We want the biaxial strain in the (10-10) plane at which MgZnO2 (P3m1) has a volume per atom of 11.939 Å³, give or take 0.020 Å³. The runs below use rigid-ion Morse in LAMMPS. The settings available are -2, -1, 0, +1 and +2 %. No other values can be run.

The run at 0 % is the starting point, and it yields 11.843 Å³.

The value so far is too low. Since stretching a crystal usually gives it more volume, the next setting to try is +2 %, and that gives 12.018 Å³.

A straight line through the last two runs reaches the target at about +1.1 %. The nearest available setting is +1 %, which gives 11.932 Å³.

That is within the tolerance, so the search stops here.